Biaxial strain in the (0001) plane as a control on the effective hole mass of SiC (P6_3mc)

I sought the biaxial strain in the (0001) plane at which the effective hole mass of SiC (P6_3mc) comes to 0.726 mₑ with a tolerance of 0.003 mₑ, running PBEsol calculations in VASP 6.6.1 at several settings. Calculations are available only at the following settings: -2.4, -1.6, -0.8 and 0 %.

I started the search at 0 %, where the value comes out as 0.621 mₑ. I began at one end of the range of settings, and the result there was too low. All remaining candidates lie on the opposite side, so the second run uses −1.6 %. It gives 0.735 mₑ. The target thus lies between the results at −1.6 % and 0 %, so I tried −0.8 %, which lies between them. It gives 0.728 mₑ. This meets the target of 0.726 mₑ within the tolerance, which concludes the search.